The volume per atom of SiGe5 (P3m1) should come to 22.69 Å³, within 0.03 Å³. I search over the pressure, with PET-OMat-S in UPET. I have no settings other than 0, 0.5, 1 and 1.5 GPa to work with.

Starting point 0.5 GPa. Result: 23.04 Å³.
I need to correct a value that is too high. Given that pressure lowers the volume per atom, the setting to try is 1.5 GPa. It yields 22.69 Å³.
1.5 GPa meets the target with 22.69 Å³. I needed two runs.